Here 14 crystals of three elements are screened for a minimum direct gap of 2.0 eV, with a tolerance of 0.2 eV, by calculating one candidate after the other with G0W0@LDA in ABINIT. These calculations start from structures that had already been relaxed with PBE.

Each candidate comes with a known mean atomic mass, listed here.

| candidate | structure | mean atomic mass (u) |
|---|---|---|
| YScO3 | P3m1 | 36 |
| AlInP2 | R3m | 51 |
| SrHCl | P4/nmm | 41 |
| SrTiO3 | P4mm | 37 |
| YHF2 | P4/mmm | 32 |
| CsCdCl3 | cubic perovskite | 70 |
| BaTiO3 | P4mm | 47 |
| TlAu3O2 | P-3m1 | 138 |
| Mg2PBr | P3m1 | 40 |
| PbTiO3 | cubic perovskite | 61 |
| ScCuS2 | P3m1 | 43 |
| RbAu3Se2 | P-3m1 | 139 |
| RbNbO3 | P4mm | 45 |
| LiCdF3 | cubic perovskite | 35 |

Earlier results for crystals of three elements show that those with a higher mean atomic mass mostly have a smaller minimum direct gap, which helps guide the choice of the next candidate.

First up is BaTiO3, with a result of 4.0 eV. The result is too high, so a crystal whose mean atomic mass is higher comes next. That is CsCdCl3 (70 u), which gives 4.1 eV. For CsCdCl3 the value went the wrong way despite the rule of thumb, which shows that the mean atomic mass alone does not decide the outcome. Even so, the search goes on. As the result lies above the target, the search continues with TlAu3O2, where the mean atomic mass is higher at 138 u, and obtains 1.9 eV. This crystal fits the requirement, so no further candidates need to be checked.